**Crystals that contain nitrogen with a prescribed minimum direct gap**

The question is which of 11 crystals that contain nitrogen has a minimum direct gap of 2.6 eV, within 0.1 eV. The minimum direct gap is calculated with LDA in VASP, one candidate at a time. All structures used here had previously been relaxed with r2SCAN. The candidates and their known mean atomic mass are these:

```
candidate   structure  mean atomic mass (u)
CuBC4N4         P-43m                 17.84
Sc3InN4        P2_1/m                 38.21
InAlN2           P3m1                 42.45
Zr3Si3N8           R3                 33.57
WN2             P-6m2                 70.62
Sc3Ga2InN6       P3m1                 39.43
Li2CN2         I4/mmm                 10.78
SiC2N4          Pn-3m                 15.45
Sc2InN3         P-3m1                 41.13
Al2Ga3N5         Imm2                 33.32
CuCNO              Cm                 26.39
```

Since earlier results for crystals that contain nitrogen mostly pair a higher mean atomic mass with a smaller minimum direct gap, the search is steered accordingly.

1. Starting with InAlN2, the result is 0.4 eV.
2. The result is too low, which points to a lower mean atomic mass. The next candidate is therefore SiC2N4, with a mean atomic mass of 15.45 u, and it gives 4.2 eV.
3. A straight line through the two latest results suggests a mean atomic mass near 26.82 u. The remaining crystal closest to it is CuCNO (26.39 u), with a result of 2.6 eV.

The result meets the target of 2.6 eV within the tolerance, so this is the crystal sought.